It is to be determined at which share of Sn replaced by Hf the density of Si2GeSn3N8 (Pm) is 6.849 g/cm³, with a tolerance of 0.080 g/cm³. PBEsol calculations in SIESTA are used for this. Only the settings 0, 33.3, 66.7 and 100 % are available for the runs.

A first run was made at 33.3 %, giving 5.721 g/cm³. The result is too low. Since one run does not show which way to go, a second run was made at 66.7 %, giving 6.203 g/cm³.

The direction of the last step was correct, but it did not go far enough. At 100 %, further on, 6.833 g/cm³ was obtained. This agrees with the target of 6.849 g/cm³ within the tolerance. The search is therefore completed, after three runs.